I searched for the strain along [001] under uniaxial stress at which the volume per atom of Co2Mo (cubic Laves) is 12.07 Å³, give or take 0.01 Å³, using MACE-MPA-0 in MACE 0.3.16. The setup allows runs at -0.75, 0, +0.75 and +1.5 %, but not at any other setting.

First I tried 0 % and got 12.03 Å³. With the current value too low, and given that stretching a crystal usually gives it more volume, the sensible next step was +0.75 %. It produced 12.07 Å³. That was close enough, so the search ended after two runs.